# A wanted Young's modulus among crystals of three elements

We calculate the Young's modulus of 8 crystals of three elements one after another, with WC in Quantum ESPRESSO, until one lands within 9 GPa of 293 GPa.

Earlier calculations supply the formation energies listed here for all candidates.

| candidate | structure | formation energy (eV/atom) |
|---|---|---|
| NaLiCl2 | P4/mmm | −1.8246 |
| Hg3PbTe4 | P-43m | −0.0672 |
| TiGeO3 | cubic perovskite | −2.0721 |
| NbFeSb | half-Heusler | −0.3857 |
| VFeSb | half-Heusler | −0.2377 |
| ZrFe2Sn | Heusler | −0.2746 |
| SrTiO3 | cubic perovskite | −3.2668 |
| TaFeSb | half-Heusler | −0.3294 |

Earlier results on crystals of three elements guide the selection. Where the formation energy is higher, the Young's modulus is mostly lower.

The first candidate is TiGeO3, with a Young's modulus of 231 GPa. Since the value is too low, we choose SrTiO3, whose formation energy is lower at −3.2668 eV/atom. Its result is 291 GPa. The result matches the target of 293 GPa within the tolerance. This is the crystal the search looks for.